### Which biaxial strain in the (0001) plane gives Li3P (P6_3/mmc) the band gap we want

This search looks for the biaxial strain in the (0001) plane that gives Li3P (P6_3/mmc) a band gap of 1.24 eV, within 0.01 eV. All runs use r2SCAN in the unnamed code. The available settings are 0, +1, +2 and +3 %, and no others can be run.

Our first run is at 0 %, with a result of 1.10 eV. The first run already used the setting at one end of the range, and the result came out too low. That leaves only the settings on one side, so the next run uses +1 %, which gives 1.15 eV. The last two runs, joined by a straight line, point to about +2.8 %. So we take +3 %, the closest available setting, which gives 1.24 eV. That meets the target: at +3 % we get 1.24 eV, close enough to 1.24 eV. It took three runs in total.